A search among crystals that contain zinc for a target elastic constant C12

Among 12 crystals that contain zinc, one with an elastic constant C12 of 83 GPa within 4 GPa is sought. Candidates are calculated one after the other with PBEsol+D3 using SIESTA. For each candidate, the formation energy has been determined in previous calculations, as summarised in the table below.

| candidate | formation energy (eV/atom) |
|---|---|
| ZnIn2SnO6 (R3) | −1.6975 |
| ZnSiN2 (R3m) | −0.8787 |
| MgZnSe2 (P3m1) | −0.8830 |
| Mg2Zn3O5 (R3m) | −2.0234 |
| LiZnAs (half-Heusler) | −0.4763 |
| ZnSnSe2 (R3m) | −0.3443 |
| Zn3Te2S (I-4m2) | −0.4028 |
| Zn4TeS3 (P3m1) | −0.7088 |
| Zn2TeSe (P3m1) | −0.3386 |
| ZnGeBr6 (R3) | −0.8916 |
| Zn4TeSe3 (P-43m) | −0.4567 |
| ZnS (zinc blende) | −0.8052 |

For crystals that contain zinc, previous results suggest that the formation energy and the elastic constant C12 tend to move in opposite directions: those with a higher formation energy mostly have a lower elastic constant C12. This serves as a guide in the present search.

The search begins with Zn2TeSe, for which the calculation gives 46 GPa. This value is too low, so a crystal with a lower formation energy is considered next: ZnS, whose formation energy is −0.8052 eV/atom. It gives 83 GPa. The result matches the target of 83 GPa within the tolerance, so this crystal is identified as the one sought.